At which biaxial strain in the (001) plane does the effective electron mass of Zr2HfTiO8 (Pm) come to 1.125 mₑ, within 0.010 mₑ? Calculations with PBEsol, run in VASP, are used to settle this. Runs are possible only at the following settings: -3, -1.5, 0, +1.5 and +3 %.

The first run, at 0 %, gives 1.176 mₑ. Because the result is too high and one run cannot tell which way to go, +1.5 % is tried as a second setting, giving 1.152 mₑ.

A straight line through the last two runs reaches the target at about +3.2 %. The nearest available setting is +3 %, which gives 1.125 mₑ. The result is within the tolerance, so the workflow accepts it and stops the search.